This part of the data set records a search for the biaxial strain in the (001) plane that brings the volume per atom of Zr2HfTiO8 (C222) to 14.205 Å³, to within 0.020 Å³, using calculations with SevenNet-0 in SevenNet. The settings available for runs are 0, +1.2, +2.4 and +3.6 %, and each run uses exactly one of them.

At 0 %, the starting point, the calculation yields 13.962 Å³. The result up to here was too low. Given that stretching a crystal usually gives it more volume, the appropriate next setting was +1.2 %, and it gave 14.084 Å³. A straight line through the last two runs reaches the target at about +2.4 %. The nearest available setting is +2.4 %, and the run there gives 14.202 Å³. This is within the tolerance of the target, so the search ended here after three runs.